The question addressed here is which of 9 crystals of space group C2 has a maximum zone-centre phonon frequency without LO shift of 1172 cm⁻¹, within 30 cm⁻¹. The maximum zone-centre phonon frequency without LO shift is calculated for one candidate at a time with MACE-MPA-0+D3(BJ) in MACE. Previous calculations have established the mean nearest-neighbour distance of each candidate, and these values are summarized in the table.

| candidate | mean nearest-neighbour distance (Å) |
|---|---|
| Na2BiSbO4 | 2.15 |
| Rb2Ag2SiGeO6 | 1.96 |
| NbIBrO | 2.31 |
| GeC3O8 | 1.41 |
| Ti2GeO6 | 1.78 |
| LaLuTa2O8 | 1.98 |
| LiInP2O6 | 1.69 |
| Al5Ga2As7 | 2.45 |
| In2Cu2TeS3 | 2.38 |

Among crystals of space group C2, previous calculations indicate that a larger mean nearest-neighbour distance generally accompanies a lower maximum zone-centre phonon frequency without LO shift. The search is directed accordingly.

The first calculation concerns In2Cu2TeS3 and yields a maximum zone-centre phonon frequency without LO shift of 300 cm⁻¹.

This result is too low, so a crystal with a smaller mean nearest-neighbour distance is taken next: GeC3O8, whose mean nearest-neighbour distance is 1.41 Å. It gives 1151 cm⁻¹.

With this value the search is complete, as this crystal meets the requirement.